## Tuning the maximum zone-centre phonon frequency without LO shift of C (P6_3/mmc) by shear strain between [1-100] and [11-20]

The target is a maximum zone-centre phonon frequency without LO shift of 1563.0 cm⁻¹ for C (P6_3/mmc), within 1.0 cm⁻¹. We calculate with rVV10 in VASP to locate the shear strain between [1-100] and [11-20] that gives it. Runs are available at 0, +1.12, +2.25 and +3.38 % and at no other setting.

The first run, at +1.12 %, gives 1560.5 cm⁻¹. The result is too low. One point does not fix the direction, so we test 0 %, which yields 1554.2 cm⁻¹. The value moves away from the target, so the next run lies on the other side, at +2.25 %, and yields 1566.9 cm⁻¹. Between +1.12 % and +2.25 %, two adjacent settings, the result passes through 1563.0 cm⁻¹. Neither setting comes within the tolerance, and the search ends here. +1.12 % lies closest with 1560.5 cm⁻¹. A straight line through both results meets the target at about +1.6 %.

We collect all runs in the following table, in the order in which they are made.

```
strain (%)  max. phonon at Γ, no LO shift (cm⁻¹)
1.12                                      1560.5
0                                         1554.2
2.25                                      1566.9
```